We want the pressure at which WMoO6 (I4/mmm) has a density of 5.844 g/cm³, with a tolerance of 0.010 g/cm³. Each run is a PBEsol calculation in Quantum ESPRESSO. Only the following settings can be used in a run: 0, 2.5, 5 and 7.5 GPa.

The first run, at 0 GPa, gives 5.689 g/cm³.

At this point the result is too low. It is known that pressure raises the density. Applying this, the next setting is 5 GPa, and the run gives 5.809 g/cm³.

A linear estimate from the last two runs puts the target near 6.5 GPa. We use the closest available setting, 7.5 GPa. It gives 5.865 g/cm³.

Here the search stops without success. The closest result is 5.865 g/cm³, from 7.5 GPa. It is one of two neighbouring settings, 5 GPa and 7.5 GPa, whose results lie on either side of the target of 5.844 g/cm³. Neither is within the tolerance. A straight line between these two results meets the target at about 6.6 GPa.